**Finding the pressure that gives BP (wurtzite) a target change in volume per atom**

Task: find the pressure at which the change in volume per atom of BP (wurtzite) reaches -1.536 %, within 0.200 %. Each run calculates the change in volume per atom with GFN1-xTB in tblite 0.8.0. Only the settings 2.5, 5, 7.5 and 10 GPa are available for runs.

The first run, at 10 GPa, gives -5.316 %. The first run used an end of the available range and gave a value below the target. Only settings on one side remain, so 7.5 GPa is run next. It gives -4.120 %. A straight line through the last two runs reaches the target at about 2.1 GPa. The nearest available setting, 2.5 GPa, gives -1.473 %. This meets the target -1.536 % within the tolerance. The search ends here, after three runs.